**A screen of crystals of space group P3m1 by minimum direct gap**

Using PBE0 in VASP, we calculate the minimum direct gap of 9 crystals of space group P3m1 one by one until one reaches 4.575 eV, within 0.200 eV. All structures were first relaxed with LDA. Only then were the listed properties calculated, with a different method.

For all candidates the mean atomic mass is known beforehand. The table below gives it.

<table>
<tr><th>candidate</th><th>mean atomic mass (u)</th></tr>
<tr><td>Mg3TeS2</td><td>44.1</td></tr>
<tr><td>MgZn2S3</td><td>41.9</td></tr>
<tr><td>Mg2SeS</td><td>39.9</td></tr>
<tr><td>Cd3TeS2</td><td>88.2</td></tr>
<tr><td>LaYO3</td><td>55.2</td></tr>
<tr><td>Cd2SeS</td><td>84.0</td></tr>
<tr><td>In3AsP2</td><td>80.2</td></tr>
<tr><td>La3YO6</td><td>60.2</td></tr>
<tr><td>ScInN2</td><td>46.9</td></tr>
</table>

Within crystals of space group P3m1, the minimum direct gap has mostly been smaller where the mean atomic mass is higher, according to earlier results. This rule, limited to crystals of space group P3m1, steers the choice of candidates.

For ScInN2, the first candidate, the calculated minimum direct gap is 2.971 eV.

The value is too low. A lower mean atomic mass should help, so Mg2SeS (39.9 u) is next. Its result is 4.571 eV.

That is within the tolerance of the target, and this crystal is the one we wanted.